For TiWO4 (Cmmm), we look for the strain along [100] under uniaxial stress that gives a mean nearest-neighbour distance of 1.994 Å, to within 0.001 Å. Each run is a PET-OMAD-S calculation in UPET. Only the settings 0, +1.5, +3 and +4.5 % are open to calculation, and no values in between can be tried.

The first run, at 0 %, gives 1.971 Å. So far the value is too low. Physics gives a clear hint here: stretching a crystal usually moves its atoms apart. Following that hint, we move to +3 % and obtain 1.992 Å. Right direction, not far enough. At +4.5 %, one step further, the result is 1.999 Å. Linear interpolation between +3 % and +4.5 % suggests the target of 1.994 Å would be reached at about +3.4 %, but that is not one of the available settings. Neither +3 % nor +4.5 % lands within the tolerance. The closer one is +3 %, which gives 1.992 Å.

The table below lists all runs described above, in the order in which they were carried out.

| strain (%) | mean nearest-neighbour distance (Å) |
|---|---|
| 0 | 1.971 |
| 3 | 1.992 |
| 4.5 | 1.999 |